Search over strain along [010] under uniaxial stress for a set volume per atom in Sc2GeTe3Se (Imm2)

Calculations with PET-OMat-S, run in UPET 0.3.1, are used to find the strain along [010] under uniaxial stress at which Sc2GeTe3Se (Imm2) has a volume per atom of 28.14 Å³ to within 0.03 Å³. Only the following settings can be calculated: -1.6, -0.8, 0, +0.8 and +1.6 %.

Starting at 0 % gives 28.45 Å³. So far the value is too high. It is known that stretching a crystal usually gives it more volume. Accordingly, −1.6 % is tried next and gives 28.15 Å³. That meets the target of 28.14 Å³ within the tolerance, and the search stops after two runs.